## Choosing the thickness of a film with (110) faces for a set ionisation energy in GaP (zinc blende)

At which thickness of a film with (110) faces does the ionisation energy of GaP (zinc blende) reach 5.302 eV, within 0.004 eV? Calculations with PBE in VASP answer this. Results can be obtained at 5.8, 9.7, 13.6 and 17.5 Å only.

The first run is at 17.5 Å and gives 5.294 eV. At the extreme setting of the first run, the value is too low. This leaves settings on one side only. The search moves to 9.7 Å. It gives 5.326 eV. The runs at 9.7 Å and 17.5 Å bracket the target. The next run is at 13.6 Å, which lies between the two. It gives 5.303 eV. This matches the target of 5.302 eV within the tolerance. The search stops here.